Using MACE-MPA-0 in MACE, I looked for the strain along [010] under uniaxial stress at which the volume per atom of Ti6TaWC8 (P2/m) equals 10.177 Å³ to within 0.006 Å³. Only the following settings could be computed: -2.25, -1.5, -0.75 and 0 %.

I began with 0 %, which gives 10.294 Å³.

So far the value was too high. It is well established that stretching a crystal usually gives it more volume, so the next setting to try was -1.5 %, and it gave 10.213 Å³.

A straight line through the last two runs reaches the target at about -2.17 %. The nearest setting available is -2.25 %, and it gives 10.174 Å³.

That is close enough to the target of 10.177 Å³, so the search ends after three runs.